The question here is at which pressure the change in volume per atom of Fe3NiN (Pm-3m) reaches -0.9 %, within 0.2 %. It is answered with PBEsol calculations in VASP. For this question the available runs cover 1.5, 3, 4.5 and 6 GPa only.

At 4.5 GPa, the starting point, the calculation yields -3.7 %.

That falls short of the target, but one run alone does not reveal the direction to take. A second run at 1.5 GPa yields -0.9 %. This meets the target of -0.9 % within the tolerance, and the search is complete.